## Selection of a crystal with a prescribed Grüneisen parameter from crystals that contain antimony

Calculations with PBEsol in VASP are used to find, among 11 crystals that contain antimony, one whose Grüneisen parameter equals 1.572 within 0.050. One candidate is calculated at a time.

Each candidate's formation energy has already been calculated. The values are given in the table below.

| candidate | structure | formation energy (eV/atom) |
|---|---|---|
| Ba2SbCl | R-3m | −1.63 |
| LaAuSb2 | P4/nmm | −0.81 |
| NbSb2 | C2/m | −0.33 |
| Nb4Fe4SbAs3 | P-43m | −0.53 |
| Lu3YNi4Sb4 | P-43m | −0.91 |
| LiBeSb | P4/nmm | −0.22 |
| CoSb | NiAs type | −0.22 |
| Al2InSb3 | Imm2 | −0.10 |
| In3SbAsP | Cm | −0.14 |
| AlInSbAs | P3m1 | −0.17 |
| Al4SbAs2P | P-42m | −0.35 |

In earlier results for crystals that contain antimony, the Grüneisen parameter was mostly smaller when the formation energy was higher. This tendency is used to select among the candidates.

The first candidate is AlInSbAs, with a Grüneisen parameter of 0.513. Since the result is below target, Lu3YNi4Sb4 is chosen for its lower formation energy of −0.91 eV/atom. It gives 1.652. The straight line through the two most recent results reaches the target at a formation energy of about −0.86 eV/atom. LaAuSb2, whose formation energy of −0.81 eV/atom is nearest, yields 2.041. LaAuSb2 moved the result away from the target, showing that the formation energy is not all that matters. To bring the result down, a crystal with a higher formation energy is chosen, namely Nb4Fe4SbAs3 at −0.53 eV/atom, and it yields 1.620. The search therefore ends with this crystal, having required four runs in total.